# Finding the biaxial strain in the (0001) plane at which YCuO2 (P6_3/mmc) reaches a chosen strain normal to the plane

At what biaxial strain in the (0001) plane does the strain normal to the plane of YCuO2 (P6_3/mmc) come to 0.65 %, within 0.07 %? Calculations with PBEsol in the unnamed code will settle this. We should keep in mind that runs can only be made at the following settings: -1, -0.5, +0.5 and +1 %.

A first run at +1 % yields -0.66 %. The value so far is too low. Since a crystal that is stretched in a plane usually gets thinner across it, the next setting should lie on the side this indicates, and so we take -0.5 %, which gives 0.33 %. The straight line through the two most recent results crosses the target close to -0.98 %. So we run at -1 %, the nearest setting, and get 0.67 %. That lies within the tolerance of the target, so the search ends here.

The table below lists every run described above, in the order in which they were made.

\begin{tabular}{lr}
\hline
strain (\%) & normal strain (\%) \\
\hline
1 & -0.66 \\
-0.5 & 0.33 \\
-1 & 0.67 \\
\hline
\end{tabular}